For In2SeS (single layer), the biaxial strain in its plane is sought at which the minimum direct gap comes to 1.248 eV (within 0.030 eV). The runs use PBEsol in GPAW with local orbitals. The geometries come from a prior relaxation with r2SCAN. Only the settings -1.2, 0, +1.2 and +2.4 % are available for runs.

The first run, at +1.2 %, gives 1.445 eV.

This is too high, and one run does not show which way to go. A second run at +2.4 % gives 1.257 eV. The result is close enough to 1.248 eV, and the search is complete after two runs.